Among 11 crystals that contain boron, one with a Grüneisen parameter of 0.59 (tolerance 0.04) is sought. The Grüneisen parameter is calculated candidate by candidate using PBEsol in VASP.

The bulk modulus of each candidate, known from earlier calculations, is listed below.

| candidate | structure | bulk modulus (GPa) |
|---|---|---|
| ZrAl2B6 | R-3m | 201.86 |
| AlB2SbP2 | P3m1 | 107.07 |
| ReB2 | P6_3/mmc | 361.77 |
| B2PN | P3m1 | 221.40 |
| MoB | I4_1/amd | 329.01 |
| InBSb2 | P-4m2 | 62.45 |
| B4AsN3 | P-43m | 269.60 |
| TiNb2B6 | R-3m | 292.44 |
| LuHf2B6 | R-3m | 239.51 |
| YCo3B2 | P6/mmm | 225.35 |
| InBAs2 | R3m | 72.44 |

For crystals that contain boron, previous results suggest that the Grüneisen parameter is mostly larger when the bulk modulus is higher, and the candidates are chosen with this in mind. Starting with TiNb2B6, the result is 1.49. Too high, so InBAs2 is chosen next for its lower bulk modulus of 72.44 GPa. Its result is 0.61. The search is complete after two runs, as this is the crystal sought.